Among 11 crystals of space group P-4m2, one with a Debye temperature of 159.62 K within 4.00 K is sought. The calculations use Stillinger-Weber in LAMMPS 22 Jul 2025, one candidate at a time. Known values of mean atomic mass for the candidates are collected below.

```
candidate,mean atomic mass (u)
ZnHg3Te4,147
Cd4Te3Se,114
Hg4Se3S,134
ZnCd2HgSe4,101
HgCdTe2,142
ZnCdSe2,84
ZnHgSe2,106
Hg2TeS,140
CdZnS2,60
Zn3CdSe4,78
Zn6Te5S,89
```

Guiding the choice is a rule from earlier results for crystals of space group P-4m2: as mean atomic mass rises, Debye temperature mostly falls.

Starting with ZnCd2HgSe4, the calculation gives 229.34 K. Since the result is too high, Hg2TeS is chosen next for its higher mean atomic mass of 140 u, and it gives 156.27 K. Here the result is within the tolerance around the target 159.62 K, so this is the crystal sought.